**Which strain along [0001] under uniaxial stress gives the target c-axis product of resistivity and mean free path for Y2C (R-3m)**

To find out which strain along [0001] under uniaxial stress brought the c-axis product of resistivity and mean free path of Y2C (R-3m) to 36.80 ×10⁻¹⁶ Ω m² (within 0.40 ×10⁻¹⁶ Ω m²), I did a series of calculations in the unnamed plane-wave code with PBEsol. The set of settings open to calculation was -1.5, 0, +1.5 and +3 %, and nothing else.

The starting point was 0 %, and the run there gave 33.20 ×10⁻¹⁶ Ω m².

This was too low. With only one result I could not tell which way to move, so the second run was at +3 %, giving 38.81 ×10⁻¹⁶ Ω m².

A straight line through the last two runs reached the target at about +1.9 %. The nearest available setting was +1.5 %, which gave 36.88 ×10⁻¹⁶ Ω m².

With that run inside the tolerance, the search was complete after three runs.

All runs mentioned so far are collected below in the order they were carried out.

| strain (%) | c-axis product of resistivity and mean free path (×10⁻¹⁶ Ω m²) |
|---|---|
| 0 | 33.20 |
| 3 | 38.81 |
| 1.5 | 36.88 |